## A target minimum direct gap among crystals of space group C2

Which of 10 crystals of space group C2 has a minimum direct gap of 5.20 eV, within 0.20 eV? The minimum direct gap is calculated for one candidate at a time, with r2SCAN in VASP 6.6.1. For each candidate, the mean nearest-neighbour distance was calculated earlier. These values appear below.

| candidate | mean nearest-neighbour distance (Å) |
|---|---|
| Si3GeO8 | 1.63 |
| HfSi2GeO8 | 1.66 |
| MgAlInTe2S2 | 2.43 |
| TiSn2O6 | 1.92 |
| In2CuAgTe2Se2 | 2.56 |
| Sc3InB2N6 | 1.74 |
| Y3Sc3Ta2O14 | 2.05 |
| TiSi2O6 | 1.64 |
| Rb2NaTi2AgO6 | 2.09 |
| TiGe2O6 | 1.76 |

In crystals of space group C2, the mean nearest-neighbour distance and the minimum direct gap mostly move in opposite directions, as earlier results show. Those with a larger mean nearest-neighbour distance thus tend to have a smaller minimum direct gap. This guided the search. The search begins with Si3GeO8, which gives 5.55 eV. This exceeds the target. HfSi2GeO8 is chosen next, since its mean nearest-neighbour distance of 1.66 Å is larger. The result is 5.25 eV. This crystal is therefore the one sought.